Which of these 9 crystals of space group P3m1 that contain antimony has a Young's modulus of 69.84 GPa, to within 1.00 GPa? We find out by calculating candidates one after another with PBEsol in the unnamed plane-wave code. Earlier calculations give the following mean nearest-neighbour distance for each candidate.

\begin{tabular}{lr}
\hline
candidate & mean nearest-neighbour distance (Å) \\
\hline
Al6SbAs3P2 & 2.4345 \\
InAu2SnSb & 2.7996 \\
Ga6SbAs5 & 2.4617 \\
AlB2SbP2 & 2.1185 \\
Al6Sb2AsP3 & 2.4324 \\
Y3Sc2InSb6 & 2.9727 \\
In6Sb3As2P & 2.6825 \\
Ga2SbAs & 2.5098 \\
Al2GaSbAs2 & 2.4875 \\
\hline
\end{tabular}

Earlier work on crystals of space group P3m1 that contain antimony gives a useful rule of thumb: larger mean nearest-neighbour distance, mostly lower Young's modulus. That is what steers the next pick.

First up is Ga6SbAs5, with a Young's modulus of 96.47 GPa. Too high. Next is In6Sb3As2P, whose mean nearest-neighbour distance is larger at 2.6825 Å, and it gives 60.89 GPa. The result is below target, so a smaller mean nearest-neighbour distance is called for. Ga2SbAs has 2.5098 Å and comes out at 87.24 GPa. Summary of where the search ended: after three runs, the results and the guiding rule point to a mean nearest-neighbour distance between 2.5098 Å and 2.6825 Å. None of the candidates we have not yet tried sits in that window. For reference, the nearest value we found was 60.89 GPa, for In6Sb3As2P.